Ba2CaOsO6 (Fm-3m): the biaxial strain in the (111) plane is sought at which the density equals 6.751 g/cm³ within 0.009 g/cm³. Runs use PBEsol in VASP. Runs are available only at 0, +0.75, +1.5 and +2.25 %.

At +0.75 % the result is 6.813 g/cm³. The value is too high. Since stretching a crystal usually lowers its density, the next setting is +1.5 %, which gives 6.756 g/cm³. This is within tolerance. The search ends.